Finding a target mean nearest-neighbour distance among crystals of space group Pm

We search 12 crystals of space group Pm for a mean nearest-neighbour distance of 1.892 Å, within 0.030 Å. Each candidate is calculated in turn with PBEsol in VASP.

For all candidates, the mean atomic mass is known in advance. It is given below.

| candidate | mean atomic mass (u) |
|---|---|
| InAg7AuSn | 118.56 |
| Sn2TeSeS2 | 84.69 |
| Al3InAs3P | 56.44 |
| Pt3IrSi4 | 111.22 |
| Y2Tl2S3O | 87.34 |
| GaInAsN | 68.37 |
| Zn4Te2SeS | 78.47 |
| K2TaNbS6 | 54.44 |
| FeCo2PtB4 | 51.50 |
| HfNiIr2Si4 | 91.75 |
| Si5SnC6 | 27.60 |
| Cu2Ir2W3Mo | 144.88 |

Earlier results for crystals of space group Pm show that those with a higher mean atomic mass mostly have a larger mean nearest-neighbour distance. This guides the choice of candidate. For GaInAsN, the first candidate, the mean nearest-neighbour distance is 2.157 Å. Since the result is too high, Si5SnC6 comes next. Its mean atomic mass of 27.60 u is lower. The calculation gives 1.898 Å. The crystal matches the target within the tolerance. The search ends.